The question was at which strain along [001] under uniaxial stress the transverse strain of AlInP2 (P-4m2) reached -0.239 %, within 0.030 %. We answered it with SevenNet-0 calculations in SevenNet. We could run the calculations at -1, -0.5, +0.5 and +1 % and at no other settings.

A first run at -0.5 % came out at 0.167 %. We had a value that was too high. The physics was clear: a crystal that is stretched in one direction usually shrinks across it. So +1 % came next. Its result was -0.335 %.

Fitting a straight line to the last two points gave about +0.71 %. At +0.5 %, the nearest available setting, the value was -0.169 %. No setting met the tolerance. The target of -0.239 % lay between the results of two neighbouring settings, +0.5 % and +1 %. Of the two, +0.5 % came closer, with -0.169 %. Joining the two results by a straight line gave about +0.71 % for the target.